We want to find the biaxial strain in the (001) plane at which C (diamond) has a birefringence of 0.028, within 0.002. The runs are done with PBE, using VASP. It is worth stating the constraint explicitly: the only settings available for runs are -1.5, -1, -0.5 and 0 %.

We begin at 0 % and obtain 0.000.
The first run used a setting at one end of the available range, and its value came out too low. Only settings on one side remain, so the next run uses -0.5 %. It gives 0.015.
From a linear estimate based on the last two runs, the target should lie near -0.93 %. The run at -1 %, as close as the settings allow, gives 0.029.
The result is close enough to the target of 0.028, and no further runs are needed.